### Tuning the lattice parameter a of Zn2TeSe (P-4m2) by pressure

Runs with PBEsol in VASP 6.6.1 determine at which pressure the lattice parameter a of Zn2TeSe (P-4m2) comes to 4.0346 Å, within 0.0060 Å. Calculations can be run at 0, 2, 4 and 6 GPa only.

The first run, at 4 GPa, gives 4.0664 Å. The current value is too high. It is known that pressure usually shortens the lattice parameters. The next setting is therefore 6 GPa, giving 4.0334 Å. This meets the target within the tolerance. The search ends after two runs. By interpolation, exactly 4.0346 Å corresponds to about 5.93 GPa.